At which biaxial strain in the (001) plane does the volume per atom of MgSc2S4 (spinel) reach 21.36 Å³, within 0.04 Å³? PBEsol calculations in VASP are used to find out. Runs are available only at -3, -1.5, 0, +1.5 and +3 %.

The search starts at 0 %, where the value is 21.17 Å³.

The result so far is too low. Since stretching a crystal usually gives it more volume, the next run uses +3 %, which gives 21.42 Å³.

The results at 0 % and +3 % lie on either side of the target. The run at +1.5 % in between gives 21.33 Å³.

The value falls inside the tolerance, and the search ends here.

All runs are collected in the following table, in the order of calculation.

```
strain (%)  volume per atom (Å³)
0                          21.17
3                          21.42
1.5                        21.33
```